Here is a search problem. Which of these 13 crystals of two elements has a volume per atom of 12.61 Å³ to within 0.40 Å³? We answer it with the unnamed plane-wave code at the PBE level, one candidate after another. The table below gives the mean atomic mass of each candidate, which is known beforehand.

\begin{tabular}{lrr}
\hline
candidate & structure & mean atomic mass (u) \\
\hline
TaSi & P-3m1 & 105 \\
TaW & rock salt & 182 \\
Ru5Mo & P-62m & 100 \\
Nb3C & Fm-3m & 73 \\
ScOs3 & I4/mmm & 154 \\
Ni2Cu & P-3m1 & 60 \\
Ru3B & Pm-3n & 79 \\
Mg3O2 & R-3c & 21 \\
CuPt6 & P6/mmm & 176 \\
Mg7O & I-43m & 23 \\
MoS & CsCl type & 64 \\
AlO & CsCl type & 21 \\
WC3 & Pmm2 & 55 \\
\hline
\end{tabular}

For crystals of two elements, earlier results show the mean atomic mass and the volume per atom mostly rising together, so a higher mean atomic mass suggests a larger volume per atom. That guides our choice.

We start with TaW, which gives 19.42 Å³. Too high a result points to a lower mean atomic mass, and Ru3B, at 79 u, is calculated next, yielding 12.53 Å³. This crystal fits the target, and the search is done.